Finding the biaxial strain in the (001) plane that gives Si3Ge5 (Cm) a target density

For Si3Ge5 (Cm), the density should come to 4.204 g/cm³, within 0.010 g/cm³. Calculations with r2SCAN in VASP determine the biaxial strain in the (001) plane needed. Calculations are available only at the following settings: 0, +1, +2 and +3 %.

The first run, at 0 %, gives 4.289 g/cm³.
The value so far is too high. Since stretching a crystal usually lowers its density, the next run moves to +2 %, which gives 4.166 g/cm³.
The last two runs, joined by a straight line, point to about +1.4 %. The run at +1 %, the nearest setting, gives 4.226 g/cm³.
The search ends without a match. Settings +1 % and +2 % are neighbours, and their results enclose the target of 4.204 g/cm³, yet both miss the tolerance. Closest is +1 % at 4.226 g/cm³. Linear interpolation places the target near +1.4 %.

The runs described above are gathered here, with the earliest first.

| strain (%) | density (g/cm³) |
|---|---|
| 0 | 4.289 |
| 2 | 4.166 |
| 1 | 4.226 |